**Search among crystals that contain tellurium for a wanted density**

This search went through 8 crystals that contain tellurium to find one with a density of 4.56 g/cm³, within 0.07 g/cm³, with the density obtained for each candidate in turn from PBE+D3 calculations in SIESTA.

The mean atomic mass of each candidate was already known and is listed below.

```
candidate    structure  mean atomic mass (u)
GeSnSb4Te8          Cm                121.37
BiSb3Te3Se3         Cm                119.40
Zn3PbTe2Se2         Cm                102.06
Sb2TeSe2          R-3m                105.81
Mg3HgTeS3           Cm                 62.16
MgZnTe2          P-4m2                 86.22
ZnGa2Te4          Aem2                102.18
BiSbTe2Se         C2/m                132.98
```

We used a trend seen in earlier results for crystals that contain tellurium: a higher mean atomic mass mostly went with a higher density. The first candidate was Sb2TeSe2, whose density came out at 5.95 g/cm³. That was too high, so a crystal with a lower mean atomic mass came next: Mg3HgTeS3, whose mean atomic mass was 62.16 u. It gave 4.01 g/cm³. With the result too low, we chose Zn3PbTe2Se2, whose mean atomic mass of 102.06 u was higher. Its calculation gave 5.82 g/cm³. Since the value was too high, the next candidate had a lower mean atomic mass. This was MgZnTe2, with a mean atomic mass of 86.22 u, and it gave 4.56 g/cm³. This was the crystal we had been looking for, and the search ended there.